### Search among crystals of space group Pnc2 that contain oxygen for a target maximum zone-centre phonon frequency without LO shift

This section searches 8 crystals of space group Pnc2 that contain oxygen for a maximum zone-centre phonon frequency without LO shift of 830.61 cm⁻¹ ± 4.00 cm⁻¹. Calculations use PBE in VASP, one candidate at a time. Table: volume per atom per candidate, from earlier calculations.

| candidate | volume per atom (Å³) |
|---|---|
| SiGeO4 | 8.7 |
| SnSiO4 | 10.3 |
| TiSiO4 | 9.1 |
| VSnO4 | 11.2 |
| GeSnO4 | 11.0 |
| HfGeO4 | 10.9 |
| TiSnO4 | 11.5 |
| TiGeO4 | 10.0 |

The choice of the next candidate follows a trend seen in earlier results for crystals of space group Pnc2 that contain oxygen: a larger volume per atom mostly comes with a lower maximum zone-centre phonon frequency without LO shift.

First calculated: HfGeO4, with a maximum zone-centre phonon frequency without LO shift of 752.54 cm⁻¹. The result falls short of the target. The next choice, TiGeO4, has a smaller volume per atom of 10.0 Å³ and gives 767.96 cm⁻¹. The value is too low. TiSiO4, whose volume per atom is smaller at 9.1 Å³, is calculated next and gives 828.16 cm⁻¹. Search complete: this crystal meets 830.61 cm⁻¹.